This section searches 11 crystals that contain tin for one with a minimum direct gap of 2.374 eV, within 0.100 eV, calculating one candidate at a time with rSCAN in VASP. The mean atomic mass, already known, is listed for each candidate below.

```
candidate	structure	mean atomic mass (u)
Si3Ge2SnN8	C2	32.88
SrSn3Te4	Pm-3m	119.27
GeSn3O8	P2	46.40
CdSnO3	R-3	55.82
Cs2SnI6	Fm-3m	127.33
Sn3N4	Fd-3m	58.88
ZrSnO3	P4mm	51.59
Ti2SnPbO6	R-3	51.76
ZrSnPb2O6	P4mm	72.03
SnS2	Fd-3m	60.94
SnSiO4	P2_1	35.13
```

Earlier results for crystals that contain tin show that those with a higher mean atomic mass mostly have a smaller minimum direct gap. This guides the choice of candidates. The search begins with SrSn3Te4, which gives 0.365 eV. This is too low, so a crystal with a lower mean atomic mass comes next: SnS2, whose mean atomic mass is 60.94 u. It gives 1.605 eV. For SnSiO4, chosen for its lower mean atomic mass of 35.13 u after a result that was too low, the calculation gives 3.827 eV. The last two results, joined by a straight line, point to a mean atomic mass of about 52.01 u. Taking Ti2SnPbO6 (51.76 u), the closest remaining, gives 2.154 eV. Linear estimate from the last two results: a mean atomic mass of about 49.57 u. Nearest among those left is ZrSnO3 with 51.59 u. Its result is 2.399 eV. The target of 2.374 eV is met within the tolerance by this crystal, and no further candidates are needed.